The search is for a crystal among 9 crystals that contain niobium whose maximum zone-centre phonon frequency without LO shift is 642.0 cm⁻¹, within 20.0 cm⁻¹. Candidates are calculated one at a time with PET-OMat-S in UPET 0.3.1.

Previous calculations provide the volume per atom for all candidates.

```
candidate  structure  volume per atom (Å³)
HfNb          P2_1/m                20.228
NbWMo2          Cmmm                16.449
ScNbMnCo        P4mm                14.933
Ta3Nb2C5        Immm                11.311
NbVAs4            Cm                17.450
TaNb3N4         Pmm2                11.071
NbMoN2      P6_3/mmc                10.567
HfNbSi2         Immm                16.809
TaNbSi2         Immm                15.928
```

Earlier results for crystals that contain niobium show that those with a larger volume per atom mostly have a lower maximum zone-centre phonon frequency without LO shift. This relation guides the choice among the candidates.

For NbWMo2, the first candidate, the calculated maximum zone-centre phonon frequency without LO shift is 244.3 cm⁻¹.

This is too low, so a crystal with a smaller volume per atom comes next: NbMoN2, with a volume per atom of 10.567 Å³. It gives 633.3 cm⁻¹.

With this result the search is complete after two runs, and this crystal is the one sought.